**Search over thickness of a film with (110) faces for a chosen mean nearest-neighbour distance of W (bcc)**

At what thickness of a film with (110) faces does the mean nearest-neighbour distance of W (bcc) come to 2.67 Å within 0.01 Å? I determined this with PBEsol calculations in GPAW 26.7.0. The available runs cover 4.5, 8.9, 13.4 and 17.9 Å and nothing in between.

The run at 13.4 Å comes out at 2.69 Å.

The result lies above the target. I do not yet know which way to go, so I try 8.9 Å, which gives 2.67 Å.

This result meets the target within the tolerance, and two runs were enough.